### On the share of Cd replaced by Hg required for a chosen longitudinal speed of sound in YCd (CsCl type)

The aim is to find the share of Cd replaced by Hg that brings the longitudinal speed of sound of YCd (CsCl type) to 3.86 km/s with a tolerance of 0.04 km/s. Calculations are carried out at the PBEsol level in VASP. No settings other than 0, 25, 50 and 75 % were included in the calculations.

A first run is performed at 75 % and gives 3.47 km/s. The starting setting lay at the end of the available range and produced a value that was too low. Only settings on one side are thus admissible, and 50 %, tested next, gives 3.60 km/s. The last step went the right way but stopped short of the target, so 0 % is tried next, returning 3.94 km/s. The runs at 0 % and 50 % lie on either side of the target, so 25 % is tried next and yields 3.74 km/s. The target of 3.86 km/s is bracketed by the neighbouring settings 0 % and 25 %, but both results lie outside the tolerance. The best available setting is 0 %, which gives 3.94 km/s, and a straight-line interpolation puts the target at approximately 10 %.